**Finding the share of Ge replaced by C that gives SiGe (zinc blende) a target mean nearest-neighbour distance**

We want to find the share of Ge replaced by C at which SiGe (zinc blende) has a mean nearest-neighbour distance of 2.136 Å, to within 0.030 Å, using PBEsol in GPAW. Runs are only possible at the following settings: 0, 25, 50, 75 and 100 %.

The search begins at 50 %, where the value is 2.063 Å. This is too low, and a single run does not tell us which way to go, so a second run is made at 100 %. It gives 1.890 Å. From a straight line through the previous two points, the target should lie at roughly 29 %. Running at the nearest setting, 25 %, gives 2.148 Å. That is close enough to the target of 2.136 Å, and no further runs are needed.

For reference, all of these runs are collected here in the order in which they were made.

| share replaced (%) | mean nearest-neighbour distance (Å) |
|---|---|
| 50 | 2.063 |
| 100 | 1.890 |
| 25 | 2.148 |